Screening of crystals with the cubic perovskite structure for a chosen minimum direct gap

Using the unnamed code with r2SCAN, minimum direct gap is calculated candidate by candidate to find which of 11 crystals with the cubic perovskite structure reaches 7.34 eV within 0.20 eV. For each candidate, the formation energy from earlier calculations is shown below.

| candidate | formation energy (eV/atom) |
|---|---|
| SrZrO3 | -3.55 |
| NaNbO3 | -2.71 |
| PbTiO3 | -2.52 |
| BaZrO3 | -3.60 |
| HfPbO3 | -2.72 |
| CaZrO3 | -3.40 |
| NaMgF3 | -3.46 |
| CsMgF3 | -3.46 |
| CsCaF3 | -3.74 |
| KZnF3 | -2.83 |
| BaLiF3 | -3.80 |

The choice of candidates relies on a trend from earlier results for crystals with the cubic perovskite structure: a higher formation energy mostly goes with a smaller minimum direct gap.

For BaZrO3, the first candidate, the calculated minimum direct gap is 3.96 eV. Since the value is too low, BaLiF3 is tried next, having a lower formation energy of -3.80 eV/atom. It yields 7.40 eV. Matching the target of 7.34 eV, this crystal is the one sought, found after two runs.